### Mean nearest-neighbour distance of crystals of space group P4mm that contain carbon: locating a target value

Task: find, among 13 crystals of space group P4mm that contain carbon, a crystal whose mean nearest-neighbour distance is 1.7786 Å (tolerance 0.0200 Å). Method: PBE, program: VASP, one candidate per run. The candidates, with their known mean atomic mass:

| candidate | mean atomic mass (u) |
|---|---|
| KIn2PC | 62.3 |
| KIn2AsC | 71.1 |
| Mn3Cd2Ni3C2 | 59.0 |
| ZrHf3C2N2 | 84.8 |
| Sc2Cu3Ru3C2 | 60.8 |
| Mn6ZnHgCN | 62.2 |
| KIn2SbC | 80.5 |
| MgV2C2 | 30.0 |
| Hf2TaNbC4 | 84.9 |
| Cd2Co3Ni3C2 | 60.2 |
| CeB5C | 29.5 |
| Y3Ti3Al2C2 | 48.8 |
| Ta4CBr | 136.0 |

Within crystals of space group P4mm that contain carbon, earlier results show that candidates with a higher mean atomic mass mostly have a larger mean nearest-neighbour distance. The next candidate is chosen accordingly.

Mn6ZnHgCN is calculated first and gives 2.1116 Å. The last result is too high, so the next candidate has a lower mean atomic mass: CeB5C, with 29.5 u. It gives 1.7846 Å. With 1.7846 Å, CeB5C fulfils the condition after two runs.